We ask at which biaxial strain in the (001) plane the density of YScN2 (C2/m) reaches 4.965 g/cm³, within 0.010 g/cm³. We answer this with PET-MAD-S 1.6+D3(BJ) calculations in UPET 0.3.1. Calculations are available only at 0, +1, +2 and +3 %.

Our first run uses 0 % and returns 5.207 g/cm³. The current result is too high. It is known that stretching a crystal usually lowers its density. This points to +1 %, which yields 5.125 g/cm³. A linear estimate places the target near +3.0 %. The closest available setting is +3 %. The run gives 4.966 g/cm³. With this result inside the tolerance, the search stops.